Biaxial strain in the (0001) plane needed for a given mean nearest-neighbour distance in ScGeSbTe4 (R3m)

The question here is at which biaxial strain in the (0001) plane the mean nearest-neighbour distance of ScGeSbTe4 (R3m) reaches 2.8839 Å, within 0.0020 Å. It is answered with r2SCAN+rVV10 calculations in the unnamed plane-wave code. For this question the available runs cover -2, -1, 0, +1 and +2 % only.

At −2 %, the starting point, the calculation yields 2.8754 Å. Given that stretching a crystal usually moves its atoms apart, a result that is too low calls for a move toward 0 %. The run there gives 2.8947 Å. Taking a straight line through the previous two runs, the target falls at about −1.1 %, and the closest setting that can be used, −1 %, produces 2.8851 Å. The value is close enough to the target of 2.8839 Å, which ends the search after three runs.